Out of 13 crystals that contain gallium, I looked for one with a band gap of 0.8 eV, within 0.1 eV. Each candidate was calculated in turn using AM05 in SIESTA 5.4.2. The geometries come from an earlier relaxation with PBEsol.

The table below gives the mean atomic mass of every candidate, which was known beforehand.

```
candidate,mean atomic mass (u)
YSc6Ga3N10 (Pm),35.39
GaAl3N4 (I-42m),25.84
Ga2InSb2N (P3m1),85.30
GaAlSb2 (P3m1),85.06
GaIn2Sb3 (P3m1),110.77
BaAlGaCl2O3 (P-62c),44.12
AlGa3In2As6 (P3m1),76.28
GaIn2As3 (Imm2),87.35
ScAl6GaN8 (C2/m),24.29
YAl2GaN4 (Pmmm),33.58
GaAlAs2 (Ima2),61.64
Al2GaIn3N6 (P31m),46.02
LuAlGa2O6 (R3),43.74
```

The choice of candidates was guided by earlier results for crystals that contain gallium, in which a higher mean atomic mass is mostly accompanied by a smaller band gap.

For the first candidate, YAl2GaN4, the band gap is 1.7 eV. The value is above the target, so the next candidate has a higher mean atomic mass. This is Al2GaIn3N6 (46.02 u), which gives 0.9 eV. The result is within the tolerance of the target, which means this is the crystal being looked for. The search took two runs.